For TaWC2 (C2/m), the shear strain between [001] and [010] is sought at which the mean nearest-neighbour distance equals 2.1587 Å to within 0.0006 Å. The calculations use PBEsol in VASP. Only the settings 0, +1.5, +3 and +4.5 % are available for runs.

The first run, at +3 %, gives 2.1602 Å. The value is too high, but a single run does not indicate the direction. A second run at 0 % gives 2.1754 Å.

Since the last step went in the wrong direction, +4.5 % is tried next. The result is 2.1588 Å. This value meets the tolerance, and no further runs are needed.